**Determination of the thickness of a film with (100) faces that yields a prescribed work function in Co2C (Pnnm)**

The thickness of a film with (100) faces at which the work function of Co2C (Pnnm) reaches 4.777 eV, within 0.005 eV, is sought here by calculations with PBE in GPAW. Prior to these calculations, the structures were relaxed with PBEsol. The settings considered here are restricted to 4.3, 6.5, 8.6 and 10.8 Å.

At 8.6 Å, a value of 4.693 eV is obtained.

Since the value is too low and the direction of change is not yet known, a second calculation is carried out at 10.8 Å, yielding 4.673 eV.

Since the value departed from the target, the direction is reversed and 6.5 Å is examined, giving 4.712 eV.

The change was in the correct direction but insufficient. A run further on, at 4.3 Å, yields 4.775 eV.

The result is therefore sufficiently close to the target of 4.777 eV, and no further runs were needed.

In the table below, the runs are reproduced in the order in which they were made.

```json
[
  {"thickness (Å)": 8.6, "work function (eV)": 4.693},
  {"thickness (Å)": 10.8, "work function (eV)": 4.673},
  {"thickness (Å)": 6.5, "work function (eV)": 4.712},
  {"thickness (Å)": 4.3, "work function (eV)": 4.775}
]
```